Here, 11 crystals that contain nitrogen are candidates for a minimum direct gap of 0.83 eV, with a tolerance of 0.10 eV. Their minimum direct gaps are calculated singly with PBE, run in GPAW, until one fits. For each candidate, the mean nearest-neighbour distance is already known from previous calculations:

| candidate | mean nearest-neighbour distance (Å) |
|---|---|
| KSbN2O8 (R-3) | 1.553 |
| Zr3Sn3N8 (R-3m) | 2.122 |
| Hf2SN2 (P6_3/mmc) | 2.264 |
| Y2InN3 (I4/mmm) | 2.378 |
| Al2InN3 (P3m1) | 1.937 |
| InAlN2 (Pna2_1) | 1.972 |
| HfSiGe2N4O2 (P1) | 1.777 |
| CaMgHN (I-4m2) | 2.261 |
| MgSiN2 (I-42d) | 1.854 |
| ScIn7N8 (C2/m) | 2.325 |
| Be3NF3 (Pm-3m) | 1.839 |

In crystals that contain nitrogen, as earlier calculations show, a larger mean nearest-neighbour distance mostly coincides with a smaller minimum direct gap. The search takes this tendency as its guide.

The search starts with Zr3Sn3N8, which gives 1.80 eV. The result exceeds the target, and the search turns to a larger mean nearest-neighbour distance. The choice is CaMgHN, at 2.261 Å, which yields 1.86 eV. Contrary to expectation, CaMgHN lies further from the target. The mean nearest-neighbour distance alone does not decide the outcome, and the search goes on. Since the value is too high, the next candidate should have a larger mean nearest-neighbour distance. Y2InN3, with 2.378 Å, gives 0.86 eV. The result identifies this crystal as the one sought, which concludes the search.